### Solving for biaxial strain in the (0001) plane: the volume per atom of Pt2Si3 (P6_3/mmc)

We look for the biaxial strain in the (0001) plane that brings the volume per atom of Pt2Si3 (P6_3/mmc) to 16.26 Å³ within 0.02 Å³, using PBE in the unnamed code. The set of possible settings consists of -2.25, -1.5, -0.75 and 0 % and nothing in between.

A first run at -0.75 % returns 16.11 Å³. We know that stretching a crystal usually gives it more volume. With the current value too low, this points to 0 %, which yields 16.27 Å³. The result meets the target 16.26 Å³ within the tolerance, and we stop here after two runs.